This entry records the search for a crystal, among 13 films that contain niobium, with a density of states near the Fermi level of 0.524 states/eV per atom, within 0.020 states/eV per atom. The density of states near the Fermi level is calculated with PBE in VASP 6.6.1, one candidate at a time.

The following table lists the mean nearest-neighbour distance of the candidates, taken from previous calculations.

| candidate | crystal structure | film | mean nearest-neighbour distance (Å) |
|---|---|---|---|
| NbSiC2(11-20) | R3m | 9.6 Å | 1.916 |
| NbReSi(10-10) | P-62m | 11.9 Å | 2.525 |
| TaNbSe3(010) | P2_1/m | 6.9 Å | 2.503 |
| Nb2WMo2(101) | I4/mmm | 12.6 Å | 2.679 |
| NbC(0001) | P6_3/mmc | 6.7 Å | 2.120 |
| Nb2CoW2Mo(010) | – | 9 Å, Co at the surface | 2.651 |
| HfNbC2(11-20) | R-3m | 6.4 Å | 2.114 |
| TaNb3N4(11-20) | P-6m2 | 6.0 Å | 2.069 |
| Ti2NbN3(001) | Immm | 18.3 Å | 2.106 |
| TiTaNbC3(010) | Imm2 | 4.4 Å | 2.139 |
| Nb2WCN2(010) | Amm2 | 13.3 Å | 2.178 |
| NbWO4(100) | Cmmm | 7.0 Å | 1.952 |
| NbIr3(111) | – | 9 Å, Ir at the surface | 2.667 |

Among films that contain niobium, earlier results indicate that a larger mean nearest-neighbour distance mostly goes with a higher density of states near the Fermi level. The choice of candidates follows this trend.

For the first candidate, HfNbC2(11-20), the calculation yields 0.437 states/eV per atom. This lies below the target. With its larger mean nearest-neighbour distance of 2.178 Å, Nb2WCN2(010) is calculated next and gives 0.351 states/eV per atom. The result for Nb2WCN2(010) runs against the expected trend, moving away from the target. The mean nearest-neighbour distance therefore offers only partial guidance, and the search continues. With the value too low, TaNbSe3(010) is chosen next for its larger mean nearest-neighbour distance of 2.503 Å. The calculation returns 0.481 states/eV per atom. Linear estimation from the two latest results points to a mean nearest-neighbour distance near 2.611 Å. The remaining candidate closest to this is Nb2CoW2Mo(010) (2.651 Å), for which the result is 1.044 states/eV per atom. The straight line defined by the last two results meets the target at a mean nearest-neighbour distance of approximately 2.514 Å. The next calculation is therefore for NbReSi(10-10), whose mean nearest-neighbour distance of 2.525 Å is the closest available, and it gives 0.524 states/eV per atom. This lies within the tolerance around the target of 0.524 states/eV per atom, so this crystal is the one sought. The search required five runs.